**Choice of share of Zn replaced by Pb for a target volume per atom in ZnTe (zinc blende)**

For ZnTe (zinc blende), the volume per atom is to be brought to 48.98 Å³, within 1.00 Å³, by choice of share of Zn replaced by Pb. Each run is a calculation with TPSS in VASP 6.6.1. Runs can be carried out at 0, 25, 50, 75 and 100 % and at no other setting.

First run: 75 %, result 43.27 Å³. This is too low. One run does not show which way to go, so a second run is made at 50 %. It gives 37.51 Å³.

The linear estimate from the last two runs is about 100 %. The next run is at the nearest setting, 100 %, and gives 49.49 Å³. The result lies within the tolerance, and the search stops here, after three runs.

All runs are summarised below, in the order of execution.

| share replaced (%) | volume per atom (Å³) |
|---|---|
| 75 | 43.27 |
| 50 | 37.51 |
| 100 | 49.49 |